The aim is to find the pressure at which TaVS5 (I4mm) has a lattice parameter c of 11.04 Å, within 0.03 Å. The runs were made with SevenNet-l3i5 in SevenNet 0.13.0. Runs are possible at 0, 1, 2 and 3 GPa, and not at any setting in between.

The first run, at 1 GPa, gives 11.26 Å. It is known that pressure usually shortens the lattice parameters. As the value obtained so far is too high, the search moves to 2 GPa, and the result there is 11.06 Å. This is within the tolerance of the target, so the search ends after two runs.